Among 13 films with (010) faces, we searched for one with a surface energy of 1.38 J/m², within 0.04 J/m², calculating the surface energy with PET-OMAD-S+D3(BJ) in UPET 0.3.1 for one candidate at a time. Prior calculations supplied the mean nearest-neighbour distance for the candidates, which is tabulated as follows.

<table>
<tr><th>candidate</th><th>crystal structure</th><th>film</th><th>mean nearest-neighbour distance (Å)</th></tr>
<tr><td>HfSnO4(010)</td><td>P2_1/m</td><td>6.9 Å</td><td>1.99</td></tr>
<tr><td>Al3In2As4P(010)</td><td>Imm2</td><td>8.2 Å</td><td>2.45</td></tr>
<tr><td>Ga2In3AsP4(010)</td><td>Imm2</td><td>8.1 Å</td><td>2.43</td></tr>
<tr><td>ScAlIn2N4(010)</td><td>Cm</td><td>3.4 Å</td><td>1.90</td></tr>
<tr><td>Al2InP3(010)</td><td>Imm2</td><td>11.9 Å</td><td>2.36</td></tr>
<tr><td>YIn2N3(010)</td><td>Immm</td><td>7.2 Å</td><td>2.30</td></tr>
<tr><td>CdSb(010)</td><td>Pbca</td><td>8.2 Å</td><td>2.76</td></tr>
<tr><td>YSc2In2N5(010)</td><td>Imm2</td><td>4.7 Å</td><td>2.21</td></tr>
<tr><td>Lu2Sc3N5(010)</td><td>Immm</td><td>6.9 Å</td><td>2.22</td></tr>
<tr><td>AlGaInAs3(010)</td><td>Imm2</td><td>10.3 Å</td><td>2.47</td></tr>
<tr><td>SnSiO4(010)</td><td>Cmmm</td><td>6.4 Å</td><td>1.84</td></tr>
<tr><td>Ga5SbAs4(010)</td><td>Cm</td><td>8.1 Å</td><td>2.45</td></tr>
<tr><td>ZnCdSe2(010)</td><td>Cm</td><td>4.1 Å</td><td>2.42</td></tr>
</table>

The selection relied on a trend observed earlier for films with (010) faces: where the mean nearest-neighbour distance was larger, the surface energy was mostly lower.

1. For CdSb(010), calculated first, the surface energy came out as 0.71 J/m².
2. To raise the result, we selected Al2InP3(010), whose mean nearest-neighbour distance of 2.36 Å was smaller, and obtained 1.28 J/m².
3. A linear estimate based on the last two results gave a mean nearest-neighbour distance of about 2.29 Å. The candidate YIn2N3(010), with 2.30 Å, was closest and resulted in 1.40 J/m².

The result met the target of 1.38 J/m² within the tolerance, and this crystal was taken as the one sought.